The question was at which biaxial strain in the (010) plane the band gap of GaH3NF3 (Aem2) reached 5.21 eV, within 0.01 eV. We answered it with WC calculations in SIESTA. The answer had to come from runs at 0, +0.75, +1.5 and +2.25 %. Those were the only settings allowed.

First we tried 0 %. That gave 5.30 eV.

The first run sat at the edge of the available settings, and its value came out too high. That left one side to search. +0.75 % came next and gave 5.27 eV.

Fitting a straight line to the last two points gave about +2.25 %. At +2.25 %, the nearest available setting, the value was 5.21 eV.

The target was 5.21 eV, and this result fell within the tolerance. The search ended.